The question to be answered is which of 15 crystals of space group P-3m1 has a longitudinal speed of sound of 6.648 km/s, within 0.200 km/s. The longitudinal speed of sound is calculated for one candidate at a time with MACE-MPA-0 in MACE.

The mean nearest-neighbour distance of each candidate is known from earlier calculations and is listed in the table below.

<table>
<tr><th>candidate</th><th>mean nearest-neighbour distance (Å)</th></tr>
<tr><td>NbVN2</td><td>2.1289</td></tr>
<tr><td>Ce2TiO6</td><td>2.1880</td></tr>
<tr><td>YSc2BiO6</td><td>2.1283</td></tr>
<tr><td>ScAl2InO6</td><td>1.9389</td></tr>
<tr><td>Al3Rh2Ir</td><td>2.5968</td></tr>
<tr><td>NiCu3Pt2</td><td>2.5981</td></tr>
<tr><td>Mg2GeO4</td><td>1.8718</td></tr>
<tr><td>CrPtSb2</td><td>2.7730</td></tr>
<tr><td>CdPb2Se3</td><td>2.9972</td></tr>
<tr><td>ScIn3O6</td><td>2.1453</td></tr>
<tr><td>Ni4Bi3Sb</td><td>2.6561</td></tr>
<tr><td>HfTa2C3</td><td>2.2494</td></tr>
<tr><td>Al3Co2</td><td>2.4341</td></tr>
<tr><td>Zr2HfS6</td><td>2.5843</td></tr>
<tr><td>YAl2BiO6</td><td>1.9616</td></tr>
</table>

For crystals of space group P-3m1, earlier results indicate that the longitudinal speed of sound is mostly lower where the mean nearest-neighbour distance is larger. This trend is used in choosing the next candidate.

1. The first candidate chosen is ScIn3O6. Its longitudinal speed of sound is calculated as 6.021 km/s.
2. This is too low, so a crystal with a smaller mean nearest-neighbour distance is taken next: ScAl2InO6, whose mean nearest-neighbour distance is 1.9389 Å. It gives 8.159 km/s.
3. If the last two results are joined by a straight line, the target corresponds to a mean nearest-neighbour distance of roughly 2.0848 Å. Among those not yet calculated, YSc2BiO6 (2.1283 Å) is nearest, and the result is 6.119 km/s.
4. As the result is too low, YAl2BiO6 is taken next, its mean nearest-neighbour distance of 1.9616 Å being smaller. The calculation gives 6.548 km/s.

The search is concluded here, as this crystal gives the required value.